For FeNi3Pt4 (P-4m2), we look for the share of Ni replaced by Co at which the net spin moment per atom equals 1.11 μB within 0.01 μB. Each run uses LDA in SIESTA. A relaxation with PBE precedes these calculations and fixes the crystal structures. The setting must come from the list 0, 16.7, 66.7, 83.3 and 100 %, as these are the only values at which a run is possible.

We start the search at 83.3 %, which gives 1.08 μB. Too low a value and only one run leave the direction open. A second calculation at 100 % returns 1.13 μB. The search ends without a setting inside the tolerance. The results for 83.3 % and 100 %, which are adjacent, bracket the target 1.11 μB. Of these, 100 % comes closest and gives 1.13 μB. Interpolating linearly between them yields about 93 % for the target.